Question: at what share of S replaced by Se does the band gap of Na3BS3 (C2/c) reach 2.777 eV, within 0.030 eV? I answered this with r2SCAN calculations in GPAW. There are no runs outside 0, 33.3, 66.7, 83.3 and 100 %, so intermediate settings cannot be checked.

At 66.7 % the result is 2.617 eV. That is too low, and one run does not show which direction helps, so I ran 83.3 % as well: 2.506 eV. Fitting a line through the last two results puts the target near 43 %. I ran the nearest setting, 33.3 %: 2.782 eV. That is close enough to 2.777 eV to be within the tolerance, so no further runs are needed.